# Matching a desired transverse speed of sound within a set of crystals that contain indium

The task is to find, among 11 crystals that contain indium, a crystal whose transverse speed of sound is 4.5 km/s, allowing a deviation of 0.1 km/s. We calculate the candidates one after another with PET-OMAD-S+D3(BJ) in UPET.

The table below gives the mean atomic mass of each candidate, which is known in advance.

| candidate | mean atomic mass (u) |
|---|---|
| Sc4AlInN6 (C2/m) | 34 |
| AlIn2SbAs2 (Imm2) | 88 |
| Y2Al3In3N8 (R-3m) | 45 |
| AlIn2As3 (P3m1) | 80 |
| Sc2AlGaInN5 (Cm) | 37 |
| In2SbP (P3m1) | 96 |
| AlIn3P4 (P-4m2) | 62 |
| ScAl3In4N8 (Pm) | 44 |
| Y2Al5InN8 (R-3m) | 34 |
| Sc2AlIn2N5 (R3m) | 42 |
| Al3In5P4N4 (P3m1) | 52 |

For crystals that contain indium, earlier results suggest a simple rule: where the mean atomic mass is higher, the transverse speed of sound is mostly lower. We let this rule guide the search.

The first candidate is Y2Al5InN8, with a calculated transverse speed of sound of 5.1 km/s.

The result lies above the target. We therefore turn to Y2Al3In3N8, which has a higher mean atomic mass of 45 u, and obtain 4.0 km/s.

A straight line through the last two results places the target at a mean atomic mass of about 40 u. Of the remaining candidates, Sc2AlIn2N5 comes nearest, with 42 u, and it gives 4.3 km/s.

We are below the target, so we look for a lower mean atomic mass. The choice falls on Sc2AlGaInN5, with 37 u, which gives 4.6 km/s.

This is the crystal we were looking for, and the search ends here after four runs.